Which pressure brings the mean nearest-neighbour distance of TaNbO4 (Pmn2_1) to 1.955 Å, within 0.002 Å, can be answered with PBEsol calculations in VASP, and that is what was done here. The calculations can only be done at 0, 5, 10 and 20 GPa, not at values in between.

Starting at 5 GPa, the calculation yields 1.983 Å. At this point the result is too high. We know that pressure usually brings the atoms closer together, so the search moves to 10 GPa, and that run gives 1.973 Å.

Drawing a straight line through the two most recent points puts the target near 19.0 GPa, so the next run is at 20 GPa, the closest setting available, and it yields 1.955 Å. That is within the tolerance of the target, so the search stops here.

Here is the full list of runs, in the same order as I went through them above.

| pressure (GPa) | mean nearest-neighbour distance (Å) |
|---|---|
| 5 | 1.983 |
| 10 | 1.973 |
| 20 | 1.955 |